**LuGa3 (Cu3Au type): finding the strain along [111] under uniaxial stress for a given mean nearest-neighbour distance**

The mean nearest-neighbour distance of LuGa3 (Cu3Au type) is to be brought to 2.9905 Å, within 0.0020 Å, by choosing the strain along [111] under uniaxial stress. Each run is a PET-OMat-S calculation in UPET. Restrict the search to 0, +1.5, +3 and +4.5 %, since these are the only settings at which runs can be carried out.

A first calculation at +3 % yields 2.9665 Å.

This is too low, and one run does not show which way to go, so a second run is made at 0 %. It gives 2.9902 Å.

This is within the tolerance of the target, so the search ends here.